At what biaxial strain in the (010) plane does the mean nearest-neighbour distance of TiTa3Mo4 (Cmm2) reach 2.7353 Å, within 0.0020 Å? We answer this with PET-OMat-S calculations in UPET. The settings open to us are limited to -0.5, 0, +0.5 and +1 %.

At 0 % the result is 2.7184 Å.

Because stretching a crystal usually moves its atoms apart, a result that is too low calls for a move towards +0.5 %. That run gives 2.7342 Å. This is close enough to 2.7353 Å, and the search ends after two runs.